The task is to find which of 11 crystals of space group P3m1 that contain selenium has a band gap of 0.39 eV, within 0.06 eV. The band gap is calculated for one candidate at a time, with PBEsol in VASP. Relaxation of the structures was done first, with PBE. Each candidate's mean atomic mass is given in the following table.

```
candidate	mean atomic mass (u)
MgCdSe2	73.7
Mg2Cd4Se5S	77.1
Hg2SeS	128.1
ZnCdSeS	72.2
HgPbSeS	129.7
Mg4Te3Se	69.9
MgZnSe2	61.9
Mg2ZnCd3Se5S	73.2
Hg3SeS2	124.1
ZnCd2SeS2	72.2
Cd2SeS	84.0
```

Among crystals of space group P3m1 that contain selenium, a higher mean atomic mass mostly goes with a smaller band gap. Earlier results show this. The choice of candidate follows from it.

A first calculation for MgZnSe2 gives 1.44 eV.

That is too high. The next candidate has a higher mean atomic mass. It is Hg3SeS2, with a mean atomic mass of 124.1 u. It gives 0.00 eV.

That is too low. The next candidate has a lower mean atomic mass. It is Cd2SeS, with a mean atomic mass of 84.0 u. It gives 0.56 eV.

No crystal was found. By the guiding rule, the mean atomic mass should lie between 84.0 u and 124.1 u. None of the remaining candidates has a mean atomic mass in that window. The nearest value was 0.56 eV, for Cd2SeS. The target was 0.39 eV.